Which of 10 crystals of space group R3 has an elastic constant C44 of 14.72 GPa, within 2.00 GPa? We calculate the elastic constant C44 one candidate at a time with SevenNet-l3i5 in SevenNet.

The table lists the mean nearest-neighbour distance for each candidate, taken from earlier calculations.

```
candidate  mean nearest-neighbour distance (Å)
Mg2GeSnO6                               1.9766
AlFeBi2O6                               2.0236
NaNb2AgO6                               2.0212
ScTiGa2O6                               1.9683
Ir8Si7Ge                                2.5048
In2GeSnO6                               2.0265
Al2Hg3S6                                2.3566
TiAlBi2O6                               2.0202
LuAlGa2O6                               1.9546
Mg6Se5S                                 2.5434
```

The choice is guided by earlier results for crystals of space group R3: where the mean nearest-neighbour distance is larger, the elastic constant C44 is mostly lower. First, Mg2GeSnO6: the result is 89.32 GPa. Since the value is above the target, we turn to Mg6Se5S, with a larger mean nearest-neighbour distance of 2.5434 Å. It returns 16.15 GPa. This is within the tolerance, so this crystal is the one sought.